Of 8 films that contain lithium, I want the one whose ionisation energy is 7.6 eV, within 0.1 eV. Calculations with PBE+D3(BJ) in GPAW are done for one candidate at a time. The crystal structures had been relaxed with PBEsol before these calculations. Earlier calculations provide the band gap for all candidates, listed here.

| candidate | crystal structure | film | band gap (eV) |
|---|---|---|---|
| LiF(001) | rock salt | 4.0 Å | 6.769 |
| LiSbTe2(11-20) | R-3m | 4.3 Å | 1.220 |
| Li3AlGa2O6(010) | C2/m | 13.0 Å | 2.764 |
| LiGaS2(10-10) | P-3m1 | 9.2 Å | 1.633 |
| Li2HCl(10-10) | R-3m | 4.8 Å | 3.886 |
| LiInTe2(11-20) | P3m1 | 4.5 Å | 2.141 |
| Na4Li2S3(111) | – | 11 Å, Li at the surface | 2.790 |
| LiSbS2(001) | C2/c | 5.5 Å | 0.709 |

The choice is guided by earlier results for films that contain lithium. In these, crystals with a larger band gap mostly also have a higher ionisation energy.

The first candidate is LiSbTe2(11-20), and its ionisation energy comes out as 4.4 eV.

The value falls short, so I move to LiF(001), where the band gap is larger (6.769 eV). It gives 7.6 eV.

This is the crystal that was looked for, so the search ends here.